Question: which of 10 crystals that contain selenium has a minimum direct gap of 0.9 eV, within 0.1 eV? The minimum direct gap is calculated with revPBE in GPAW, one candidate at a time. Lattice parameters and atomic positions come from an earlier relaxation with PBE. Known mean atomic mass of the candidates:

<table>
<tr><th>candidate</th><th>structure</th><th>mean atomic mass (u)</th></tr>
<tr><td>Mg3Se2S</td><td>P3m1</td><td>43.8</td></tr>
<tr><td>Y2MgSe4</td><td>spinel</td><td>74.0</td></tr>
<tr><td>GaPSe4</td><td>I-4</td><td>69.4</td></tr>
<tr><td>MgZnCd2Se4</td><td>I-4</td><td>78.8</td></tr>
<tr><td>Pb6TeSe5</td><td>P3m1</td><td>147.1</td></tr>
<tr><td>Ba2TaBiSe6</td><td>Fm-3m</td><td>113.8</td></tr>
<tr><td>Sb4Te5Se</td><td>C2/m</td><td>120.4</td></tr>
<tr><td>Lu2Se2S</td><td>P-6m2</td><td>108.0</td></tr>
<tr><td>CaY2Se4</td><td>spinel</td><td>76.3</td></tr>
<tr><td>Y2ZnSe4</td><td>spinel</td><td>79.9</td></tr>
</table>

Trend for crystals that contain selenium from earlier results: higher mean atomic mass, mostly smaller minimum direct gap. The search follows this trend.

Lu2Se2S is taken first. Result: 1.8 eV.

The result is too high. Pb6TeSe5, with a higher mean atomic mass of 147.1 u, follows and gives 0.9 eV.

With a deviation from 0.9 eV inside the tolerance, this crystal is the one sought.